The aim here is to find the biaxial strain in the (0001) plane at which Mg (hcp) has an in-plane stress of −1.679 GPa, give or take 0.200 GPa. Each run uses PBEsol in VASP 6.6.1. For this, the options are -2, -1, +1 and +2 %, with nothing outside that list.

The first run, at +2 %, gives 1.527 GPa.

The value so far is too high. Since more stretching needs more tensile stress, the next run uses +1 %, which gives 0.747 GPa.

By a linear estimate from the last two points, the target sits at about −2.1 %. The run at −2 %, the closest available, gives −1.762 GPa.

Close enough to −1.679 GPa, so no further runs are needed.

Below is a summary of all runs, in the same order in which they were carried out.

```
strain (%)  in-plane stress (GPa)
2                           1.527
1                           0.747
−2                         −1.762
```